The question is this. At which share of Ti replaced by Sc does the density of states near the Fermi level of TiN (rock salt) reach 0.288 states/eV per atom, within 0.010 states/eV per atom? Calculations with PBEsol in VASP will answer it. Runs are possible at 0, 25, 50 and 75 %, and at no other setting.

A first calculation at 0 % yields 0.398 states/eV per atom.

The value from the first run is too high. That run used the outermost setting, so nothing lies further in that direction. We therefore turn to 50 %, and obtain 0.281 states/eV per atom. That value falls within the tolerance, and the search stops here.